This entry follows a search among 16 crystals that contain gallium for a minimum direct gap of 3.45 eV, to within 0.10 eV. Each candidate was calculated in turn with r2SCAN in VASP 6.6.1. Structures were relaxed with PBE first, and the properties were then calculated on those fixed structures with a different method.

The mean atomic mass of every candidate is already known and is listed below.

```
candidate,structure,mean atomic mass (u)
Ga6AsP5,Cm,54.0
YAlGa4N6,P3m1,39.9
AlGaPN,Pmc2_1,35.4
Al5Ga2InN8,P-42m,31.3
AlGaO3,R-3c,28.9
GaAl3N4,P3m1,25.8
GaTlTeSe,Fmmm,120.2
Al3Ga2InN6,Cm,34.9
BaAlGaTe4,I222,106.3
LaScGaN3,P3m1,49.3
GaBi3O6,R3,79.3
GaBO3,R-3c,25.7
LuAlGa2O6,Cm,43.7
YGaO3,P3m1,41.3
ScAl2GaO6,R3,26.5
AlGaSe3,R32,66.7
```

Among crystals that contain gallium, a higher mean atomic mass has mostly gone with a smaller minimum direct gap in earlier results, and the search uses this.

Starting with GaAl3N4, the calculated minimum direct gap is 3.71 eV. Too high, so we looked for a higher mean atomic mass. The choice is Al5Ga2InN8, whose mean atomic mass is 31.3 u, and the result is 2.87 eV. Since the value is too low, the next candidate should have a lower mean atomic mass. That is ScAl2GaO6, at 26.5 u, and it yields 4.90 eV. Since the value is too high, the next candidate should have a higher mean atomic mass. That is AlGaO3, at 28.9 u, and it yields 3.49 eV. So this is the crystal we were after, and no further candidates need checking.